**Finding the share of Sc replaced by Mn that gives ScS (rock salt) a desired density**

At which share of Sc replaced by Mn does the density of ScS (rock salt) come to 3.81 g/cm³, within a tolerance of 0.06 g/cm³? To answer this, a series of PET-OMat-S calculations was run in UPET. Calculations are available only at 0, 33.3, 66.7 and 100 %, so the answer can be given only in terms of these settings.

At 100 %, the initial run produces 4.70 g/cm³. With the first run at one end of the range producing a value that was too high, only settings lying on one side were left to examine. Of these, 66.7 % came next, and the result was 4.02 g/cm³.

The change went the right way without going far enough, so a run further along, at 0 %, follows. It gives 3.59 g/cm³. A linear estimate based on the last two runs puts the target near 34 %. Since the closest setting available is 33.3 %, the run is made there, with a result of 3.81 g/cm³. This falls within the tolerance around the target of 3.81 g/cm³, so the search closes after four runs.